Goal: find the pressure at which the volume per atom of NbB2 (P6/mmm) reaches 8.977 Å³, within 0.010 Å³. Calculated with PBEsol in VASP. Settings are limited to 0, 2, 4, 6 and 8 GPa. Other values cannot be run.

First calculation at 6 GPa gives 8.921 Å³. 4 GPa is next, because pressure lowers the volume per atom and the value so far is too low. It gives 8.976 Å³. That is within the tolerance. We stop here.